## A search of crystals that contain yttrium for a specified band gap

Which of 11 crystals that contain yttrium has a band gap of 1.159 eV, within 0.200 eV? We calculated the band gap with LAK in VASP, one candidate at a time. All structures used here were relaxed beforehand with PBEsol. The mean atomic mass of each candidate is already known and is listed below.

\begin{tabular}{lrr}
\hline
candidate & structure & mean atomic mass (u) \\
\hline
YAgSb2 & P4/nmm & 110 \\
YTaCu2Si4 & P4mm & 64 \\
YAlO3 & Pnma & 33 \\
YScInN3 & I4mm & 48 \\
YScInN3 & Cmcm & 48 \\
YFeO3 & R-3c & 39 \\
YScGaN3 & P3m1 & 41 \\
YMo4N5 & P4/mmm & 54 \\
Y2GaN3 & P3m1 & 48 \\
Y3Sc2In3O12 & R3 & 45 \\
YP2 & P6/mmm & 50 \\
\hline
\end{tabular}

The choice of candidates was guided by earlier results for crystals that contain yttrium, in which a higher mean atomic mass mostly goes with a smaller band gap. For YAgSb2, the first candidate, the calculation yields 0.000 eV. With the value below the target, the search moved to YMo4N5, a crystal with a lower mean atomic mass (54 u), which gives 0.000 eV. Since the result is too low, YScGaN3, whose mean atomic mass is lower at 41 u, was calculated next, giving 1.421 eV. Linear estimation from the two most recent results points to a mean atomic mass of about 43 u. Among the remaining crystals, Y3Sc2In3O12, with 45 u, is closest and gave 3.915 eV. The value for Y3Sc2In3O12 departs further from the target, against the expected trend, so the mean atomic mass evidently does not determine the outcome alone. As the result exceeds the target, we turned to a crystal with a higher mean atomic mass, namely YScInN3 (I4mm) (48 u), which yields 1.268 eV. As this value matches the target within the tolerance, the search ends with this crystal, after five runs in total.